The workflow calculates the mean nearest-neighbour distance of 9 crystals that contain titanium, one at a time. It stops when a result lies within 0.03 Å of 2.02 Å. The calculations use WC in SIESTA.

The following table lists the mean atomic mass of the candidates, which is already known.

| candidate | mean atomic mass (u) |
|---|---|
| ZrTiSi2O8 (Immm) | 26.94 |
| Ti3NbO8 (Cmmm) | 30.37 |
| Ti2GaMo (P4/mmm) | 65.35 |
| TiSi (I-4m2) | 37.98 |
| Ba2TiPbO6 (P4/mmm) | 62.57 |
| TiVO4 (P2_1) | 27.13 |
| BaTiO3 (P4mm) | 46.64 |
| ZrTiSi2 (P2_1/m) | 48.82 |
| Ti6AlSiC4 (P-6m2) | 32.53 |

For crystals that contain titanium, earlier results show a trend. Where the mean atomic mass is higher, the mean nearest-neighbour distance is mostly larger. The choice of candidates follows this trend. Candidate one is Ti6AlSiC4. It yields 2.21 Å. This result is too high. The next candidate therefore has a lower mean atomic mass. It is ZrTiSi2O8, with a mean atomic mass of 26.94 u. Its result is 1.85 Å. From the two latest results, a linear estimate puts the target at a mean atomic mass of 29.58 u. The next candidate is Ti3NbO8, whose mean atomic mass is 30.37 u. The calculation gives 2.09 Å. A straight line through the last two results puts the target at a mean atomic mass of about 29.37 u. Among the remaining candidates, TiVO4 comes nearest, at 27.13 u. It gives 1.89 Å. The search is complete, and it did not find the wanted crystal. Its mean atomic mass should fall between 27.13 u and 30.37 u, given the results and the rule used to choose candidates. No remaining candidate falls there. The closest result, 2.09 Å, belongs to Ti3NbO8. This took four runs in all.